At what biaxial strain in the (100) plane does Sr2WO4 (I4/mmm) get a mean nearest-neighbour distance of 2.1600 Å, within 0.0020 Å? Calculations with PBEsol in VASP 6.6.1 answer that. The available runs are at 0, +1, +2 and +3 %, and computing at any other setting was not possible.

At 0 %, the first calculation comes out at 2.1220 Å. So far the result is too low, and stretching a crystal usually moves its atoms apart. That points to +1 %, and running it gave 2.1343 Å. Linearly, the last two runs point to about +3.1 %. I used +3 %, the nearest setting, and got 2.1604 Å. This one is within tolerance: 2.1604 Å at +3 %. That makes three runs in all.